The aim is to determine the biaxial strain in the (0001) plane at which the band gap of Al2SbAs (R3m) reaches 0.47 eV to within 0.01 eV. The question is addressed through calculations with PBE+D3(BJ) in Quantum ESPRESSO 7.5. Runs were possible at -1.5, -0.75, 0, +0.75 and +1.5 % only, and the discussion below is confined to these settings.

Beginning at 0 %, the first run returns 0.51 eV.

This value is above the target, and a single run does not reveal in which direction the setting should change. A second calculation is therefore made at +0.75 %, giving 0.47 eV.

The result agrees with the target of 0.47 eV to within the tolerance, so no further runs are required.